Adjusting the strain along [100] under uniaxial stress to set the uniaxial stress of MgZnO2 (Cm)

In this section, the strain along [100] under uniaxial stress was sought at which the uniaxial stress of MgZnO2 (Cm) reached -1.13 GPa to within 0.10 GPa. The runs were made with rigid-ion Morse in LAMMPS 22 Jul 2025. Calculations could be performed at -1.5, -0.75, +0.75 and +1.5 %, and at these settings alone.

The first run, at +1.5 %, gave 1.30 GPa. Because more stretching needs more tensile stress, and the value up to this point was too high, +0.75 % was taken as the next setting. It yielded 0.62 GPa. A straight line through the two most recent runs met the target at roughly -1.18 %. Since -1.5 % was the nearest available setting, it was taken next. It gave -1.14 GPa. It fell within the tolerance, so the search stopped at this point.